The question is at which strain along [010] under uniaxial stress the volume per atom of MgZn2CdO4 (Cm) reaches 13.27 Å³, within 0.01 Å³. We answer it with PW91 calculations in SIESTA. Any run has to use one of -3, -1.5, 0, +1.5 and +3 %. Settings in between are not available.

Starting from +1.5 %, we obtain 13.44 Å³.

So far the result is too high. The physics helps here: stretching a crystal usually gives it more volume. Following that, we run -1.5 % and obtain 13.34 Å³.

From the last two runs, a straight line gives about -3.6 %. Closest available is -3 %, which gives 13.27 Å³.

This is close enough to 13.27 Å³, within the tolerance. The search ends after three runs.

The table below lists every run described above, in the order they were made.

\begin{tabular}{lr}
\hline
strain (\%) & volume per atom (Å³) \\
\hline
1.5 & 13.44 \\
-1.5 & 13.34 \\
-3 & 13.27 \\
\hline
\end{tabular}